# Share of Mg replaced by Cd needed to reach a target lattice parameter c for MgCN2 (R-3m)

Using VASP 6.6.1 with PBEsol, we look for the share of Mg replaced by Cd at which the lattice parameter c of MgCN2 (R-3m) comes to 5.127 Å, to within 0.009 Å. Runs are possible only at 0, 33.3, 66.7 and 100 %.

With 0 % as the starting point, the value is 5.079 Å.

Too low: that was the outcome of the first run, made at the end of the available range. With the search now confined to one side, 33.3 % is tried next and gives 5.127 Å.

This falls within the tolerance, so the search for 5.127 Å ends with two runs.